Our aim is to find the biaxial strain in the (001) plane at which Sn8Pb2Te5Se5 (Cm) has a mean nearest-neighbour distance of 2.983 Å, within 0.001 Å. To this end we carry out a series of PET-MAD-S 1.6 calculations in UPET. Here the choice is limited: a run can be performed at -2.4, -1.6, -0.8 and 0 %, and at no other setting.

Our first run is made at 0 % and returns 2.986 Å. So far the result is too high. Physics tells us that stretching a crystal usually moves its atoms apart, and following that hint we move to -1.6 %, where the value comes out at 2.978 Å. By a linear estimate from the last two runs, the target should lie at about -0.60 %. The run at -0.8 %, the nearest setting available, gives 2.983 Å. That falls within the tolerance, so no further runs are needed, and the search is complete after three runs.

All of the runs described above appear in the table below, which keeps them in the order in which they were made.

```
strain (%)  mean nearest-neighbour distance (Å)
0                                         2.986
-1.6                                      2.978
-0.8                                      2.983
```